Target: a mean nearest-neighbour distance of 2.202 Å for BaMoO3 (cubic perovskite), within 0.001 Å. Variable: pressure. Method: PBE in GPAW. The set of possible settings is fixed. It consists of 0, 2, 4 and 6 GPa.

A first calculation at 4 GPa yields 2.186 Å. Because pressure usually brings the atoms closer together and the current value is too low, the next setting to try is 2 GPa. This yields 2.194 Å. From the last two runs, a straight line puts the target at about 0.0 GPa. At 0 GPa the value is 2.202 Å. The target was 2.202 Å. This result is within the tolerance, so the search ends.